Which of 11 germanium-doped crystals has a maximum gap near the Fermi level of 5.191 eV, within 0.090 eV? To find out, the maximum gap near the Fermi level is calculated for one candidate at a time with PBEsol in VASP 6.6.1. From earlier calculations, we know the distance to the site's neighbours of each candidate. The values are collected in the table below.

| candidate | crystal structure | defect | mean distance to neighbours (Å) |
|---|---|---|---|
| AlB2N3 | I-4m2 | Ge-doped, cell of 30 atoms | 1.8475 |
| Al2Ga2AsP3 | Fmm2 | Ge-doped, cell of 32 atoms | 2.4134 |
| HfSiSn2O8 | Cmm2 | Ge-doped, cell of 48 atoms | 1.9496 |
| SnC3O8 | C2 | Ge-doped, cell of 24 atoms | 1.7532 |
| GaInO3 | R3c | Ge-doped, cell of 40 atoms | 1.9526 |
| Mg2SiSnN4 | C2 | Ge-doped, cell of 32 atoms | 1.8727 |
| SiO2 | P6_322 | Ge-doped, cell of 36 atoms | 1.7297 |
| ScAlN2 | C2/m | Ge-doped, cell of 32 atoms | 2.3990 |
| Al2GaIn3N6 | Cm | Ge-doped, cell of 36 atoms | 1.9218 |
| GaAlN2 | P3m1 | Ge-doped, +1.6% biaxial strain in the (0001) plane, cell of 32 atoms | 1.9697 |
| AlInAsP | R3m | Ge-doped, cell of 28 atoms | 2.5129 |

In earlier results for germanium-doped crystals, a larger distance to the site's neighbours has mostly been accompanied by a smaller maximum gap near the Fermi level. We use this trend to decide which of the candidates to examine. Taking Ge-doped Al2GaIn3N6 first, we obtain 0.685 eV. Since the value lies below the target, we turn to a crystal with a smaller distance to the site's neighbours, namely Ge-doped SiO2 with 1.7297 Å, and obtain 5.132 eV. With that, the search is over, since this crystal matches the target within the tolerance after two runs.